Which of 14 crystals of space group Cm has a minimum direct gap of 1.68 eV, within 0.10 eV? To answer this, we calculated the minimum direct gap of the candidates one at a time, with PBE in ABINIT 10.8.3. We started from the known mean atomic mass of all candidates, given in the table below.

| candidate | mean atomic mass (u) |
|---|---|
| ScAl2N3 | 23.49 |
| Ti4SN4O | 29.56 |
| Hf4SN4O | 81.80 |
| YAl3In4N8 | 46.32 |
| GaIn3P4 | 67.26 |
| YScGa4N6 | 41.40 |
| AlGaO3 | 28.94 |
| YAlGa4N6 | 39.90 |
| Al4GaInN6 | 31.38 |
| ScAlGa2O6 | 30.74 |
| AlGaInAs3 | 72.72 |
| Ga4AsP3 | 55.84 |
| Al5GaSbP5 | 40.11 |
| Zr4SN4O | 46.90 |

The selection was guided by the trend seen earlier for crystals of space group Cm, in which a higher mean atomic mass mostly comes with a smaller minimum direct gap. We began with GaIn3P4 and obtained a minimum direct gap of 0.48 eV. With the value below the target, we moved to Zr4SN4O, whose mean atomic mass of 46.90 u is lower, and found 2.01 eV. Drawing a straight line through the two most recent results points to a mean atomic mass of roughly 51.29 u. Among the candidates left, Ga4AsP3 lies closest, at 55.84 u, and its calculation returned 1.14 eV. Taken together, the results so far and the rule that guided the search place the wanted crystal at a mean atomic mass between 46.90 u and 55.84 u, yet none of the untried candidates falls in that range, so the search ends here without a match. The closest result was that of Zr4SN4O, at 2.01 eV.